We have 11 crystals of two elements and want one whose band gap is 1.157 eV, give or take 0.090 eV. We calculate the band gap for one candidate after another with PBE+D3 in GPAW.

We know the formation energy of every candidate from earlier calculations. The table shows them.

<table>
<tr><th>candidate</th><th>structure</th><th>formation energy (eV/atom)</th></tr>
<tr><td>GaTe</td><td>P6_3mc</td><td>-0.3688</td></tr>
<tr><td>SnC</td><td>NiAs type</td><td>1.3806</td></tr>
<tr><td>ZnS</td><td>zinc blende</td><td>-0.8991</td></tr>
<tr><td>SiS2</td><td>I-42d</td><td>-0.7206</td></tr>
<tr><td>AsI3</td><td>R-3</td><td>-0.5013</td></tr>
<tr><td>SnS2</td><td>Fd-3m</td><td>-0.4950</td></tr>
<tr><td>LiHg</td><td>CsCl type</td><td>-0.4099</td></tr>
<tr><td>CdS</td><td>wurtzite</td><td>-0.7294</td></tr>
<tr><td>CdS</td><td>NiAs type</td><td>-0.5795</td></tr>
<tr><td>CdS</td><td>rock salt</td><td>-0.6408</td></tr>
<tr><td>InS</td><td>rock salt</td><td>-0.5042</td></tr>
</table>

Among crystals of two elements, a higher formation energy mostly goes with a smaller band gap, judging by earlier results. That guides our choice here.

Our first calculation, for AsI3, gives a band gap of 2.044 eV. Too high. We move to a higher formation energy and take GaTe, whose formation energy is -0.3688 eV/atom. It gives 0.250 eV. That is too low, so we pick a crystal with a lower formation energy: SnS2, at -0.4950 eV/atom, which gives 1.136 eV. That is the one we want, so we stop the search after three runs.